This section describes a search for the biaxial strain in the (001) plane that brings the volume per atom of Ba2TiPbO6 (Fm-3m) to 14.539 Å³, with a tolerance of 0.050 Å³. All runs use PET-OMat-S in UPET 0.3.1. Runs are possible at the following settings only: -3.6, -2.4, -1.2 and 0 %.

Starting at 0 %, the first result is 14.673 Å³.

The value obtained so far is too high. Since stretching a crystal usually gives it more volume, the next run is made with -2.4 %, which gives 14.226 Å³.

From a linear estimate based on the last two results, the target is expected near -0.7 %. The closest setting that can be used is -1.2 %, where 14.446 Å³ is obtained.

A setting within the tolerance is not found. The results for the adjacent settings -1.2 % and 0 % lie on either side of the target of 14.539 Å³, each outside the tolerance. Of the two, -1.2 % is closer, at 14.446 Å³. The target is estimated to be reached at about -0.7 % by a straight line between them.